Among 10 crystals of space group R-3m that contain palladium, find one with an elastic constant C11 of 184.8 GPa (tolerance 3.0 GPa). Calculations: PET-MAD-S 1.6 in UPET, one candidate per run. Earlier calculations give the volume per atom of each candidate:

| candidate | volume per atom (Å³) |
|---|---|
| PdPt4 | 15.3 |
| Pd3Pb2As | 19.4 |
| CaZrPd4Bi2 | 20.6 |
| GaPd3Pb2 | 18.9 |
| ZnAl4Pd | 17.3 |
| TiZn2AuPd4 | 15.1 |
| ZrZn2AuPd4 | 15.8 |
| AlPd3Pb2 | 18.9 |
| HfZn2AuPd4 | 15.7 |
| K4PdPt | 36.6 |

The choice uses a trend from earlier results for crystals of space group R-3m that contain palladium: where the volume per atom is larger, the elastic constant C11 is mostly lower.

Starting with ZrZn2AuPd4: 173.0 GPa.

Too low. A smaller volume per atom should help, so the next candidate is TiZn2AuPd4, with a volume per atom of 15.1 Å³. It gives 205.5 GPa.

Too high. A larger volume per atom should help, so HfZn2AuPd4 (15.7 Å³) comes next and yields 185.8 GPa.

So this one matches 184.8 GPa, and the search ends here.